This problem asks for the biaxial strain in the (11-20) plane that brings the volume per atom of HgPd5 (P3m1) to 16.407 Å³, within 0.008 Å³. Each run is a SevenNet-0 calculation in SevenNet 0.13.0. Only the settings -1, -0.5, 0, +0.5 and +1 % are available for the runs.

The search begins at 0 %, where the result is 16.469 Å³. The current value is too high. It is known that stretching a crystal usually gives it more volume, so the search continues with −1 %, which yields 16.405 Å³. This result is acceptable within the tolerance, which ends the search.